**Hunting through crystals of three elements for a target density**

I had 13 crystals of three elements and wanted one with a density of 8.02 g/cm³, give or take 0.20 g/cm³. Using PBE+D3(BJ) in VASP 6.6.1, I calculated the density for one candidate after another. The table gives the mean atomic mass of each candidate, which I knew beforehand:

```
candidate         mean atomic mass (u)
TiSeS (P2_1/m)                    53.0
SiSn3Se8 (P-3m1)                  84.7
CdHgI4 (C2/m)                    136.8
Pt2SnS6 (P-31m)                   77.9
AgAuS (Cmcm)                     112.3
SnSbF (P-6m2)                     86.5
NbWSe4 (Pmmn)                     98.8
TaSnTe4 (P2/m)                   135.0
CuSbSe2 (Pmn2_1)                  85.8
TiPtS4 (P2/m)                     61.9
ZnPO3 (R3)                        28.9
AgSbBr4 (R-3m)                    91.5
Ti2Br3Cl5 (P1)                    51.3
```

Earlier results for crystals of three elements show that those with a higher mean atomic mass mostly have a higher density, and I used this to guide my choice.

The first candidate is TiSeS, and its density comes out as 4.54 g/cm³.

The result is below the target, so I picked AgAuS, whose mean atomic mass is higher at 112.3 u. It gives 9.47 g/cm³.

By a straight line through the last two points, the target should lie at a mean atomic mass near 94.9 u. I chose AgSbBr4 (91.5 u) and got 5.44 g/cm³.

A straight line through the last two results puts the target at a mean atomic mass of about 104.8 u. Of the remaining candidates, NbWSe4 comes nearest (98.8 u), and it gives 8.02 g/cm³.

That meets the target of 8.02 g/cm³, so this crystal is the one.